Candidates: 15 crystals that contain indium. Target: a band gap of 3.8 eV, within 0.2 eV. Method GLLB-SC, code GPAW, one candidate per run. Structure relaxation was done separately, with PBE, before these calculations. Known values of mean atomic mass for the candidates:

| candidate | mean atomic mass (u) |
|---|---|
| Ga3InN4 (Pmc2_1) | 47.50 |
| GaInSe2 (I222) | 85.62 |
| GaInAsP (Pmn2_1) | 72.61 |
| InAlN2 (Pmc2_1) | 42.45 |
| GaIn3AsP3 (Pm) | 72.75 |
| In2O3 (R3m) | 55.53 |
| AlInCu2Se4 (P-3m1) | 73.10 |
| Al7InN8 (Pm) | 25.98 |
| GaInAsP (P3m1) | 72.61 |
| ScInO3 (P6_3/mmc) | 41.55 |
| InF3 (R-3c) | 42.95 |
| AlInP2 (R3m) | 50.94 |
| InNO4 (P3_221) | 32.14 |
| Al3InAs4 (P-43m) | 61.93 |
| Ga3InN4 (Cm) | 47.50 |

The choice follows a trend seen in earlier results for crystals that contain indium: where the mean atomic mass is higher, the band gap is mostly smaller.

The first candidate is Ga3InN4 (Pmc2_1), with a calculated band gap of 1.8 eV.

Too low. The next choice is InNO4, whose mean atomic mass is lower at 32.14 u. It yields 3.8 eV.

The target value 3.8 eV is met by this crystal, and the search stops.